The aim is to identify, among 11 crystals of four elements, one with a maximum zone-centre phonon frequency without LO shift of 286.76 cm⁻¹ within 20.00 cm⁻¹. The candidates are calculated one after the other with PBE in VASP.

Earlier calculations provide the bulk modulus for every candidate. These values are collected in the following table.

```
candidate   structure  bulk modulus (GPa)
AlBSbP            R3m               85.10
ZrTiPb2O6          Cm              100.99
YScInN3          P3m1              170.44
CaMgZnN2         P2/c              108.95
InBAsP           Pmm2               81.79
AlGaIn2Sb4      P-4m2               41.14
Zn2HgTe2S        P3m1               43.27
HfPtRuSi2       I-4m2              199.01
Hg4TeSe2S        P3m1               40.68
NaLaAsI        P4/mmm               38.35
Rb2Mg2BiSb       P4mm               18.63
```

The selection makes use of the observation, from earlier results for crystals of four elements, that a higher bulk modulus is mostly accompanied by a higher maximum zone-centre phonon frequency without LO shift. The search begins with NaLaAsI, and its maximum zone-centre phonon frequency without LO shift is found to be 175.36 cm⁻¹. To raise the result, a crystal with a higher bulk modulus is required, and InBAsP, with 81.79 GPa, is selected. It gives 589.15 cm⁻¹. A straight line through the last two results places the target at a bulk modulus of about 50.04 GPa. Of the candidates left, Zn2HgTe2S comes nearest, with 43.27 GPa, and it gives 281.95 cm⁻¹. The result lies within the tolerance of the target, so this is the crystal that was looked for, and the search is concluded after three runs.